### Matching a required electron affinity within a set of sheets that contain tin

Among 8 sheets that contain tin, I look for an electron affinity of 5.107 eV within 0.070 eV. Each candidate is calculated in turn with rVV10 in VASP. For each candidate, earlier calculations provide the band gap, which I list below.

```
candidate                   form  band gap (eV)
PtSnSe4                 4 layers            0.3
SnSb2Te4    parallel, Te over Te            0.5
GeSnSb4Se8          single layer            0.4
SnS                     2 layers            1.2
SnO                     2 layers            2.1
GeSnI2Br2               3 layers            1.6
SnS2                single layer            1.4
GeSnF4                  2 layers            3.8
```

I guide the selection by a trend seen in earlier results for sheets that contain tin: a larger band gap mostly comes with a smaller electron affinity.

For the first candidate, SnSb2Te4, the calculation gives 4.491 eV. The value lies below the target, so I select PtSnSe4, with a smaller band gap of 0.3 eV. I find 5.072 eV. PtSnSe4 reaches the target with 5.072 eV, after two runs in total.